**Screening crystals of space group P2_1 for a target mean nearest-neighbour distance**

We sought, among 15 crystals of space group P2_1, a crystal with a mean nearest-neighbour distance of 1.7431 Å to within 0.0300 Å. Candidates were calculated one after another with r2SCAN using the unnamed plane-wave code.

The candidates and their previously known mean atomic mass are as follows.

```
candidate  mean atomic mass (u)
Fe2SiGe                    53.1
YNbO4                      41.0
HfSiN2O                    50.1
Ru2SiGe                    75.7
Mg2SiGeN4                  25.7
TiP2O7                     22.2
TiSiO4                     23.3
ZrSiN2O                    32.7
Zn2SiGeN4                  35.9
Co2SiGe                    54.6
NiPdSiGe                   66.5
HfSi2GeO8                  36.3
TiSiN2O                    24.0
SiGeN2O                    28.9
ZrHfO4                     55.6
```

For crystals of space group P2_1, earlier results indicate that the mean nearest-neighbour distance is mostly larger where the mean atomic mass is higher. The search made use of this relation.

The search started with Ru2SiGe, whose mean nearest-neighbour distance comes out as 2.4103 Å. The value lies above the target. The next candidate, Zn2SiGeN4, has a lower mean atomic mass of 35.9 u and gives 1.8198 Å. A straight line through the two most recent results meets the target at a mean atomic mass near 30.7 u. The nearest remaining candidate, SiGeN2O with 28.9 u, gives 1.6911 Å. Fitting a straight line to the last two points, the target corresponds to a mean atomic mass near 31.7 u. ZrSiN2O, at 32.7 u, is the nearest candidate left and yields 1.7435 Å. This crystal thus satisfies the target of 1.7431 Å within the tolerance and is the one sought.